Setting the maximum zone-centre phonon frequency without LO shift of Si3Ge (R3m) by adjusting the pressure

At which pressure does the maximum zone-centre phonon frequency without LO shift of Si3Ge (R3m) reach 503.4 cm⁻¹, within 1.0 cm⁻¹? Calculations with PBEsol in VASP 6.6.1 answer this. Calculations can only be carried out at the following settings: 0, 1, 2, 3 and 4 GPa.

The search begins with a run at 4 GPa, which gives 514.4 cm⁻¹. Next comes 3 GPa, which gives 508.9 cm⁻¹. It is chosen because the first run, made at the extreme setting, gave a value that was too high, so only settings on the opposite side are left to try. A linear estimate based on the last two runs gives about 2.0 GPa. Running at the nearest setting, 2 GPa, yields 503.2 cm⁻¹. This meets the target of 503.4 cm⁻¹ within the tolerance, and the search ends.